Searching among crystals that contain zinc for a crystal with a set density

Goal: one of 10 crystals that contain zinc with a density of 4.845 g/cm³, within 0.090 g/cm³. Candidates are calculated singly with PBE in VASP. The table below lists the mean atomic mass of each candidate, which is already known.

```
candidate           mean atomic mass (u)
ZnSb3 (Fm-3m)                      107.7
ZnSn2N2 (Cmmm)                      66.2
Zn2O (cubic Laves)                  48.9
ZnO (Pm-3m)                         40.7
ZnSe7 (Pm-3m)                       77.3
ZnP (CsCl type)                     48.2
ZnBe4Te (Cmmm)                      38.2
Mg4Zn3Be5S12 (P1)                   30.1
ZnSeS (P1)                          58.8
ZnCd2Se3 (P3m1)                     87.9
```

In earlier results for crystals that contain zinc, the density was mostly higher when the mean atomic mass was higher. This guides the search.

1. The search begins with Mg4Zn3Be5S12. Its density is 2.706 g/cm³.
2. Too low, so I move to a higher mean atomic mass and pick ZnSn2N2 (66.2 u). The result is 4.450 g/cm³.
3. Linear estimate from the last two runs: a mean atomic mass of about 74.4 u. Of those left, ZnSe7 (77.3 u) is nearest and gives 5.869 g/cm³.

After three runs, I stopped the search at this point. The results so far and the rule guiding the search place the wanted crystal at a mean atomic mass between 66.2 u and 77.3 u, yet none of the candidates I have not tried falls in that interval. The closest result was that of ZnSn2N2, at 4.450 g/cm³.